A band gap of 2.236 eV, with a tolerance of 0.100 eV, is to be found among 9 crystals of four elements. Each candidate is calculated separately with r2SCAN in Quantum ESPRESSO 7.5. Structural relaxation was done separately with PBEsol, and the relaxed structures were used as input. For each candidate, the mean atomic mass is already available:

```
candidate   structure  mean atomic mass (u)
LiAgCO3          P2_1                 29.14
SrZrCo2O6      P4/mmm                 39.27
Zr2TiTaSi4         Pm                 65.45
Ti2TaNbRu4     P4/mmm                 96.73
Ba3TiAl2O8         Cm                 45.84
Sr2NiPtO6       P-3m1                 52.50
TaVP2O10         Amm2                 32.42
Sr2HfTiO6      P4/mbm                 49.76
CsRbLa2Si8         C2                 60.07
```

Earlier results for crystals of four elements indicate that those with a higher mean atomic mass mostly have a smaller band gap, and the choice was guided by this. Starting with Ti2TaNbRu4, a value of 0.000 eV is found. This is too low, so a crystal with a lower mean atomic mass is taken next: CsRbLa2Si8, with a mean atomic mass of 60.07 u. It gives 0.000 eV. Too low a value is obtained, so the search moves to a lower mean atomic mass. TaVP2O10, at 32.42 u, gives 2.201 eV. The result lies within tolerance, so this is the crystal being searched for.